# Finding the pressure at which BaSc2SnO6 (R32) reaches a wanted lattice parameter c

We look for the pressure at which BaSc2SnO6 (R32) has a lattice parameter c of 13.975 Å (to within 0.040 Å), using PET-OMat-S in UPET 0.3.1. Runs can be performed at 0, 4, 8, 12 and 16 GPa, but not at any intermediate setting.

The first calculation, at 0 GPa, yields 14.650 Å. The value we have is too high, and pressure usually shortens the lattice parameters. This places the next run at 4 GPa, which returns 14.382 Å. We moved in the right direction but fell short, and try 8 GPa next. It gives 14.157 Å. A linear estimate from the last two results points to about 11.2 GPa, so we run at 12 GPa and obtain 13.966 Å. This matches the target of 13.975 Å within the tolerance, so the search ends.